Setting the birefringence of ScInN2 (R-3m) through the pressure

At what pressure does the birefringence of ScInN2 (R-3m) come to -0.071, within 0.001? The runs below, done with r2SCAN in the unnamed plane-wave code, answer this. Keep in mind that we can run it at 0, 2, 4, 6 and 8 GPa, and at no other setting.

The first setting tried was 4 GPa, and it gave -0.077. This is below the target, but a single run doesn't show which way to move. A second run at 8 GPa gave -0.083.

Drawing a straight line through the last two results puts the target at roughly 0.0 GPa. The closest setting I could use was 0 GPa, and it gave -0.072. This result is close enough to -0.071, so no further runs are needed. The search took three runs in total.